Using MACE with MACE-MPA-0, we screen 11 crystals of space group Pm-3m that contain nitrogen one by one for an elastic constant C12 of 137.50 GPa within 5.00 GPa. From earlier calculations, the candidates have the following mean nearest-neighbour distances:

```
candidate,mean nearest-neighbour distance (Å)
Ba3PN,2.916
HfTi3N4,2.169
Ca3PN,2.567
TiFe3N,2.043
ZrV3N4,2.135
GaFe3N,2.035
Sc3HfN4,2.252
Ti4C3N,2.156
TiNb3N4,2.201
Ca3BiN,2.664
Zr3HfN4,2.295
```

Guided by earlier results, in which crystals of space group Pm-3m that contain nitrogen with a larger mean nearest-neighbour distance mostly show a lower elastic constant C12, the search proceeds accordingly.

1. We start with Ca3BiN, whose elastic constant C12 comes out as 28.86 GPa.
2. Too low. A smaller mean nearest-neighbour distance is needed, so TiFe3N (mean nearest-neighbour distance 2.043 Å) is calculated, giving 154.99 GPa.
3. A linear estimate places the target near a mean nearest-neighbour distance of 2.129 Å. The closest remaining candidate, ZrV3N4 at 2.135 Å, yields 145.66 GPa.
4. A straight line through the last two results puts the target at a mean nearest-neighbour distance of about 2.215 Å. Of the remaining candidates, TiNb3N4 (2.201 Å) comes nearest and gives 150.04 GPa.
5. Contrary to the rule of thumb, TiNb3N4 moved the result away from the target. The mean nearest-neighbour distance alone does not decide, and the search goes on. Since the value lies above the target, we turn to Zr3HfN4, whose mean nearest-neighbour distance is larger at 2.295 Å. It gives 140.72 GPa.

With this result, the crystal matching 137.50 GPa is found.